**BeO (zinc blende): determination of the biaxial strain in the (111) plane that yields a target density**

This section describes a search for the biaxial strain in the (111) plane that brings the density of BeO (zinc blende) to 3.065 g/cm³, with a tolerance of 0.008 g/cm³. All runs use r2SCAN in VASP. Only the settings -1.6, -0.8, 0, +0.8 and +1.6 % are available for runs.

The initial setting is 0 %, for which the calculation gives 3.024 g/cm³. The next setting is -0.8 %, since the value so far is too low and stretching a crystal usually lowers its density. The run with -0.8 % returns 3.066 g/cm³. This result is accepted as within the tolerance, and the search is concluded.